Search among crystals that contain lanthanum for a target density of states near the Fermi level

The question was which of 10 crystals that contain lanthanum has a density of states near the Fermi level of 0.175 states/eV per atom, within 0.040 states/eV per atom. We calculated the density of states near the Fermi level for one candidate at a time with vdW-DF-C09 in SIESTA.

The table below lists the volume per atom of each candidate, taken from earlier calculations.

| candidate | structure | volume per atom (Å³) |
|---|---|---|
| KLaZrNbO6 | F-43m | 13.48 |
| LaTi2SbO6 | Cm | 12.16 |
| La2Mg3Cd5 | Amm2 | 25.10 |
| LaIr5 | P6/mmm | 17.52 |
| LaMgAg2 | Heusler | 22.72 |
| LaAu | CsCl type | 24.98 |
| LaHfPt2 | Amm2 | 21.04 |
| LaCu5 | P6/mmm | 15.15 |
| LaAg | CsCl type | 25.72 |
| LiLa | CsCl type | 27.65 |

The choice followed earlier results for crystals that contain lanthanum, in which a larger volume per atom was mostly accompanied by a higher density of states near the Fermi level.

The first candidate was KLaZrNbO6, and its density of states near the Fermi level came out as 0.248 states/eV per atom. This was too high, so a crystal with a smaller volume per atom came next: LaTi2SbO6, whose volume per atom is 12.16 Å³. It gave 0.168 states/eV per atom. This was the crystal we were looking for, so the search ended after two runs.